The question is at which thickness of a film with (100) faces the density of states near the Fermi level of TaWSi2Ge2 (C2/m) reaches 0.55 states/eV per atom, to within 0.02 states/eV per atom. We answer it by calculation with PBE in the unnamed plane-wave code. The calculations are limited to a fixed set of settings, namely 4.1, 8.2, 12.3 and 16.4 Å, and no values in between are available.

The first run, at 4.1 Å, gives 0.88 states/eV per atom. With the first run at one end of the range and its value too high, there is only one direction left to search. 12.3 Å comes next and yields 0.56 states/eV per atom. This result is within the tolerance, so the search is finished.